To find which of 12 crystals of space group R3 has a band gap of 3.6 eV within 0.2 eV, I calculated the band gap for one candidate at a time with PBE in CP2K. Before these calculations, the structures had been relaxed with a different method, PBEsol.

The mean atomic mass of each candidate, known in advance, is listed here.

```
candidate	mean atomic mass (u)
Li7VO6	14
Ni3PtSi4	60
Si14GeSn	37
Li7TaO6	23
GaAgSn2O6	51
Al4Pt3Ir	111
Mg2SiSnO6	29
YScGa2O6	37
AlGa3O6	33
Li7NbO6	17
Zr3TeSe3S2	78
NaSn2BiO6	57
```

For crystals of space group R3, previous results suggest that the mean atomic mass and the band gap tend to move in opposite directions. So a candidate with a higher mean atomic mass is likely to have a smaller band gap.

Starting with Ni3PtSi4, the result is 0.0 eV. We are below the target, so I chose Li7NbO6, which has a lower mean atomic mass (17 u). The calculation gives 3.9 eV. The linear estimate through the last two runs is a mean atomic mass near 20 u. The best match left is Li7TaO6, with 23 u, giving 4.6 eV. With Li7TaO6 the value went the wrong way, which shows that the mean atomic mass is not the only factor. We are above the target, so I chose Si14GeSn, which has a higher mean atomic mass (37 u). The calculation gives 0.0 eV. Fitting a straight line to the last two results gives a mean atomic mass of about 26 u. The remaining candidate closest to that is Mg2SiSnO6 (29 u), and it comes out at 3.7 eV. With 3.7 eV, Mg2SiSnO6 is close enough to 3.6 eV. The search needed five runs.